La2SO2 (P-3m1): which biaxial strain in the (0001) plane gives a minimum direct gap of 3.333 eV, to within 0.006 eV? Calculations with PBEsol in VASP 6.6.1 should answer this. Calculations are limited to the settings 0, +1.5, +3 and +4.5 %.

Starting at 0 % gives 3.170 eV. A value below the target at the end of the range leaves only one direction open. The run with +3 % comes next and gives 3.314 eV.

Still short of the target after the last step, so further in the same direction, to +4.5 %. Result: 3.329 eV. That meets the target of 3.333 eV within tolerance. No further runs needed.